For ZnTe (wurtzite), the pressure is varied until the calculated minimum direct gap equals 2.473 eV within 0.010 eV. All runs use G0W0@PBE in VASP. The crystal structures used here had previously been relaxed with PBEsol. Calculations are available only at the following settings: 0, 2, 4 and 6 GPa.

The starting point is 0 GPa. The result there is 2.285 eV. The first run, at the extreme setting, fell short of the target. The search is thus confined to one side, and the next run, at 4 GPa, gives 2.508 eV. Since the target is bracketed by the runs at 0 GPa and 4 GPa, an intermediate setting of 2 GPa is chosen. The result is 2.448 eV. The neighbouring settings 2 GPa and 4 GPa give results on either side of 2.473 eV, and both miss the tolerance. The best available setting is therefore 2 GPa, with 2.448 eV. On a straight line between the two results, the target corresponds to about 2.8 GPa.